The task is to find the biaxial strain in the (0001) plane that brings the volume per atom of WC (WC type) to 9.8 Å³, within 0.1 Å³. Each run is a calculation with PET-OMat-S in UPET 0.3.1. The choice of setting is limited. A run can be made at -4.5, -3, -1.5 and 0 % only.

At −1.5 %, the starting point, the value is 10.3 Å³. So far the result is too high. It is known that stretching a crystal usually gives it more volume. The search therefore moves to −3 %. The value there is 10.1 Å³. A linear estimate from the last two results points to about −5.2 %. We take the closest setting, −4.5 %, and obtain 9.8 Å³. The result is close enough to 9.8 Å³. The search is complete after three runs.